The aim of this numerical experiment is to find, among 12 crystals of two elements, one whose elastic constant C44 is 21 GPa within 2 GPa. The elastic constant C44 is calculated with CHGNet 0.3.0 in the chgnet package, one candidate at a time.

Earlier calculations provide the volume per atom for every candidate, and these values are collected in the table below.

| candidate | structure | volume per atom (Å³) |
|---|---|---|
| Rb2Te | antifluorite | 53.086 |
| ThN | rock salt | 17.290 |
| LaZn | CsCl type | 26.518 |
| Be5Pt | F-43m | 8.923 |
| MnAu | CsCl type | 16.732 |
| NbIr3 | Cu3Au type | 15.228 |
| LaBi | rock salt | 36.386 |
| TiN | rock salt | 9.580 |
| Na3As | P6_3/mmc | 25.630 |
| Mg2Sn | antifluorite | 26.355 |
| HfCo2 | cubic Laves | 13.492 |
| MgZr3 | Cu3Au type | 22.560 |

Among crystals of two elements, a larger volume per atom has in earlier results mostly gone together with a lower elastic constant C44. The search uses this to decide which candidate to try.

As the first candidate we take TiN. Its elastic constant C44 comes out at 59 GPa. Since the result lies above the target, we turn to a crystal with a larger volume per atom, namely LaZn at 26.518 Å³. It gives 14 GPa. The straight line through the last two results hits the target near 23.883 Å³ in volume per atom. Of the crystals left, MgZr3 is nearest, with 22.560 Å³. It comes out at 21 GPa. This lies within the tolerance around the target of 21 GPa, so this crystal is the one sought, found after three runs.